## Finding the biaxial strain in the (001) plane that gives LaMnGa2 (P4/mmm) a set density

At which biaxial strain in the (001) plane does the density of LaMnGa2 (P4/mmm) come to 7.33 g/cm³? We accept results within 0.02 g/cm³. The calculations use PBEsol in GPAW 26.7.0. The runs are limited to -2.4, -1.2, 0, +1.2 and +2.4 %.

The first run is at −1.2 %. It gives 7.42 g/cm³. The value so far is too high. We know that stretching a crystal usually lowers its density. So the next run used 0 %. It gave 7.33 g/cm³. This is within the tolerance of the target, so the search ends.